ZrNbRu2Si2 (Pm): setting the volume per atom by biaxial strain in the (010) plane

Calculations in VASP with PBEsol are used here. They should find the biaxial strain in the (010) plane at which ZrNbRu2Si2 (Pm) reaches a volume per atom of 14.918 Å³, within 0.020 Å³. For this search, the available settings are -1, 0, +1 and +2 %. Values in between cannot be calculated.

Run one is at 0 %. It yields 15.031 Å³. Here the result is too high. It is known that stretching a crystal usually gives it more volume. Following this, we try −1 %. It yields 14.928 Å³. The result matches 14.918 Å³ within the tolerance. We stop here.